Maximum zone-centre phonon frequency without LO shift across crystals that contain hafnium

Target: a maximum zone-centre phonon frequency without LO shift of 477.19 cm⁻¹, within 20.00 cm⁻¹. The candidates are 14 crystals that contain hafnium. We run PET-OMat-S calculations in UPET, one crystal after another.

The table below shows the bulk modulus for each candidate. These values come from earlier calculations.

```
candidate,structure,bulk modulus (GPa)
Hf5SnN6,C2/m,211.8
Hf2CoCuGe2,R3m,132.3
ZrHf2MoN4,P3m1,240.6
BaHfAl4Au4,P4mm,81.1
HfCr4C5,R-3m,230.5
Cs2BaHfS4,P-3m1,24.5
ScHf3Ti4Si8,Pm,142.0
BaHfTi2O6,P4/mmm,166.1
HfSi5N8,R-3m,248.0
HfTiNbN3,P3m1,264.2
HfSiN2,P4/mmm,191.5
HfTiNb2Si4,Pm,167.1
MgHfAg2Se4,P-3m1,44.8
ZrHfTi4N6,P3m1,254.5
```

Earlier results for crystals that contain hafnium show a trend. Those with a higher bulk modulus mostly have a higher maximum zone-centre phonon frequency without LO shift. We use this to guide the choice.

Candidate 1 is HfTiNbN3. It gives 538.33 cm⁻¹. Above target. The next choice is ZrHf2MoN4, with a lower bulk modulus of 240.6 GPa. Its result is 467.56 cm⁻¹. This is the crystal the search was after. It took two runs to find it.